**Screening crystals of two elements by maximum atomic spin moment**

Target: a maximum atomic spin moment of 2.68 μB, within 0.08 μB. Candidates: 12 crystals of two elements. Each is calculated with PBEsol in SIESTA, one at a time. The crystal structures were relaxed beforehand with PBE. Earlier calculations give the density of states near the Fermi level for each candidate. These values are listed below.

| candidate | structure | DOS within 0.2 eV of the Fermi level (states/eV per atom) |
|---|---|---|
| TiCo3 | I4/mmm | 1.267 |
| Fe2Ni | I4/mmm | 0.809 |
| Fe5Ni | P-3m1 | 1.012 |
| CoRh | WC type | 1.148 |
| Fe7Ni | Im-3m | 0.840 |
| Mn2P | P-62m | 0.901 |
| AlFe | CsCl type | 1.098 |
| FeCo2 | CdI2 type | 1.007 |
| NiPt | P4/nmm | 1.601 |
| TiSi2 | fluorite | 1.075 |
| FeMo | P4/mmm | 0.800 |
| CrSe | NiAs type | 0.486 |

For crystals of two elements, a higher density of states near the Fermi level mostly goes with a smaller maximum atomic spin moment. The choice of candidate follows this. The search begins with Fe5Ni. The calculated maximum atomic spin moment is 2.58 μB. To bring the value up, a crystal with a lower density of states near the Fermi level is chosen. This is Mn2P (0.901 states/eV per atom), which gives 2.63 μB. This meets the target of 2.68 μB. The search ends here.